## The biaxial strain in its plane at which Sb2Te2Se (single layer) reaches the target band gap

This search looks for the biaxial strain in its plane at which the band gap of Sb2Te2Se (single layer) equals 0.72 eV, with a tolerance of 0.02 eV. The calculations are done with PW91 in FLEUR. The geometries come from an earlier relaxation with PBEsol. Results can be obtained at -3, -1.5, 0, +1.5 and +3 %, but not at intermediate settings.

A first calculation at 0 % yields 0.85 eV.

A second point is needed, as the first is too high and says nothing about the trend. At -1.5 % the value is 0.87 eV.

The result went the wrong way, so the next setting, +3 %, lies on the other side. It gives 0.59 eV.

A straight line through the last two runs reaches the target at about +0.9 %. The nearest available setting is +1.5 %, which gives 0.72 eV.

With the target at 0.72 eV, the result falls within the tolerance. The search therefore stops.